At which biaxial strain in the (0001) plane does the minimum direct gap of HfSnSe2S2 (P3m1) come to 1.107 eV, within 0.020 eV? I used PBEsol calculations in ABINIT to find out. For the structures I relied on a prior relaxation with PBE+D3(BJ). I can only run the calculation at the following settings: -1.5, 0, +1.5 and +3 %.

The first run, at +1.5 %, gives 1.210 eV. Since the result is too high and one run cannot show the direction, I ran a second calculation at 0 %. The result is 1.139 eV. The last step went the right way but not far enough, so I ran -1.5 %, further on. It gives 1.048 eV. Between the adjacent settings -1.5 % and 0 %, the results bracket 1.107 eV, but both miss it by more than the tolerance. The closest is 0 %, which gives 1.139 eV. Interpolating linearly, I would expect 1.107 eV at about -0.5 %.